The density of crystals that contain aluminium and the search for a given value

The question was which of 14 crystals that contain aluminium has a density of 3.902 g/cm³, within 0.100 g/cm³. The density had to be calculated with HSE06 in the unnamed code for one candidate at a time.

The mean atomic mass is already known for every candidate and is listed below:

```
candidate                 mean atomic mass (u)
Al2Au2SeS3 (C2)                           77.9
Nb2AlN (P6_3/mmc)                         56.7
AlGa3As2P2 (P-1)                          56.0
AlGa2Cu3O6 (C2/m)                         37.8
Al5Ga3As4N4 (Cm)                          43.7
TiNbAl4 (Amm2)                            41.5
Al3GaP2N2 (I4/mmm)                        30.1
TaAlNi2 (Heusler)                         81.3
Al8NiAg7 (Pm-3m)                          64.4
Al3AgP2Te2 (P-4m2)                        63.2
Al5Ni (C2/m)                              32.3
AlB3As2P2 (Fmm2)                          33.9
Al3AgAsPTe2 (I2_12_12_1)                  68.7
Al2GaAg3S6 (P31m)                         53.3
```

Among crystals that contain aluminium, a higher mean atomic mass has mostly gone together with a higher density in earlier results, and this guided the search. The first candidate was Al3AgAsPTe2, for which the density came out as 4.406 g/cm³. To bring the value down, the next crystal needed a lower mean atomic mass. I took Al8NiAg7, with 64.4 u, and the result was 6.695 g/cm³. Contrary to the rule of thumb, Al8NiAg7 moved the result away from the target. The mean atomic mass clearly does not decide the matter alone, and the search went on. As the value was too high, I moved to AlGa2Cu3O6, whose mean atomic mass of 37.8 u is lower. It gave 5.893 g/cm³. Since this exceeds the target, I turned to a crystal with a lower mean atomic mass, namely Al3GaP2N2 (30.1 u), and obtained 3.971 g/cm³. This crystal is therefore the one sought, found after four runs.